# The strain normal to the plane of Al3InO6 (Cm) as a function of the biaxial strain in the (001) plane

In this section I look for the biaxial strain in the (001) plane that brings the strain normal to the plane of Al3InO6 (Cm) to 0.631 %, within 0.060 %, with calculations done in SIESTA 5.4.2 at the PBE+D3(BJ) level. Only the settings -1, -0.5, +0.5 and +1 % were available for the runs.

I started with a run at +1 %, which gives -0.529 %. It is known that a crystal that is stretched in a plane usually gets thinner across it. As the current value was too low, this pointed towards +0.5 %, and that run returned -0.265 %. A straight line through the last two runs reaches the target at about -1.20 %, so the next run was made at the nearest available setting, -1 %, which gives 0.615 %. This value is sufficiently close to the target, and so no further runs were needed.